A band gap of 1.645 eV, to within 0.200 eV, is sought among 11 crystals of space group P4/mmm that contain chlorine. Each candidate in turn is calculated with PBE in GPAW.

The following table lists the mean nearest-neighbour distance of the candidates, drawn from calculations carried out earlier.

```
candidate  mean nearest-neighbour distance (Å)
Cs5ICl4                                  3.570
K2SrSnCl6                                3.022
CsKCl2                                   3.389
KCuCl2                                   2.884
K2ICl                                    3.423
CsPbBr2Cl                                3.173
SrMgCl4                                  2.862
K2PdCl4                                  2.603
NaLiCl2                                  2.726
RbKCl2                                   3.366
MgCuPCl                                  2.449
```

For crystals of space group P4/mmm that contain chlorine, previous results indicate that the mean nearest-neighbour distance and the band gap tend to rise together, a larger mean nearest-neighbour distance mostly accompanying a larger band gap. The next candidate is chosen with this in mind. The first candidate is Cs5ICl4, with a band gap of 4.059 eV. Too high, so the search moves to a smaller mean nearest-neighbour distance. CsPbBr2Cl, at 3.173 Å, yields 1.760 eV. Being within the tolerance, this crystal satisfies the search, and no further candidates are examined.